Adjusting pressure to reach a chosen band gap in WMoSe3S (P2_1/m)

Goal: a band gap of 0.892 eV (tolerance 0.005 eV) for WMoSe3S (P2_1/m), by adjusting the pressure. Method: r2SCAN+D3(BJ) in VASP 6.6.1. The available settings are limited to 0, 0.5, 1 and 1.5 GPa, and I have no runs at any other value.

I began with a run at 0 GPa, which gave 0.994 eV. I started at the end of the available range and got a value that was too high. That leaves only the settings on one side, and I continued with 0.5 GPa, which gave 0.956 eV.

From a straight line through the last two runs I expected the target near 1.34 GPa. The run at 1.5 GPa, the nearest setting, gave 0.890 eV. The result lies within the tolerance of the target, so no further runs are needed.